### Searching over the pressure for a wanted Drude plasma energy in NiB (Cmcm)

The aim is to find the pressure at which NiB (Cmcm) has a Drude plasma energy of 5.085 eV, to within 0.009 eV. The runs use PBEsol in the unnamed plane-wave code. Keep in mind that runs are restricted to 0, 3, 6, 9 and 12 GPa.

At 0 GPa, the result is 4.906 eV. Too low on the first run, at the edge of the range. Only one direction is left to search. With 6 GPa, the result is 4.984 eV. Drawing a straight line through the last two results gives roughly 13.8 GPa. The nearest setting we can use is 12 GPa, and it gives 5.085 eV. That is within the tolerance, so the search stops here.